# Screening crystals of space group C222 by volume per atom

To find which of 15 crystals of space group C222 reaches a volume per atom of 15.751 Å³ (within 0.600 Å³), I ran PET-OMat-S in UPET 0.3.1 on one candidate after another.

The mean atomic mass is already known for every candidate, as listed below.

| candidate | mean atomic mass (u) |
|---|---|
| HfVIr2O8 | 62 |
| Cr2MoSn6 | 101 |
| TiAl8Ag3 | 49 |
| Cr2MoGe6 | 71 |
| Ti2NiSi3 | 40 |
| Cr2MoPb6 | 160 |
| Zr2CoNi2RuSi4 | 57 |
| ZrTiV2O8 | 31 |
| In2SbAs | 107 |
| Si11Ge | 32 |
| Zr2HfTiO8 | 45 |
| Al8Cu3Pt | 50 |
| InGe2Sb3Se8 | 90 |
| Al3AsP2 | 36 |
| CdAuSn8 | 126 |

For crystals of space group C222, earlier results show that those with a higher mean atomic mass mostly have a larger volume per atom, so I used that to guide the choice. The first run, on Ti2NiSi3, gives 13.844 Å³. The value is too low, so Al8Cu3Pt is tried next for its higher mean atomic mass of 50 u. It gives 15.351 Å³. That matches 15.751 Å³, so this is the crystal I was after, found in two runs.